# Searching crystals of space group Imm2 that contain antimony for a target bulk modulus

Among 8 crystals of space group Imm2 that contain antimony, I looked for one with a bulk modulus of 52.02 GPa, within 0.80 GPa. I calculated the bulk modulus with PBEsol in VASP, one candidate at a time. The table below lists the volume per atom of each candidate, taken from earlier calculations.

| candidate | volume per atom (Å³) |
|---|---|
| Ga3Sb2As | 26.50 |
| B3SbAs2 | 14.98 |
| Al2InSbP2 | 24.49 |
| Al2GaSbP2 | 22.96 |
| AlGa4Sb5 | 28.71 |
| Ga3SbAs2 | 24.52 |
| In3SbAs2 | 30.26 |
| Al3SbAs2 | 24.90 |

For crystals of space group Imm2 that contain antimony, the earlier data suggest a pattern: the volume per atom and the bulk modulus mostly move in opposite directions. So when I needed a lower bulk modulus, I looked at candidates with a larger volume per atom.

I started with Ga3Sb2As, whose bulk modulus came out as 55.85 GPa. That is too high, so I moved to a crystal with a larger volume per atom: AlGa4Sb5, at 28.71 Å³. It gave 52.43 GPa. That is the crystal I was looking for: AlGa4Sb5, with 52.43 GPa, found in two runs.